The question here is at which share of Sn replaced by Zr the formation energy of Si2GeSn3N8 (Pm) reaches −0.23 eV/atom, within 0.04 eV/atom. We answer it with MACE-MPA-0 calculations in MACE. You can choose from 0, 33.3, 66.7 and 100 %. Other settings cannot be run.

The first run, at 33.3 %, gives −0.46 eV/atom.

We are below the target, but one run does not give us a slope. At 0 %, the next run gives −0.23 eV/atom. This is within the tolerance of the target, so the search stops here.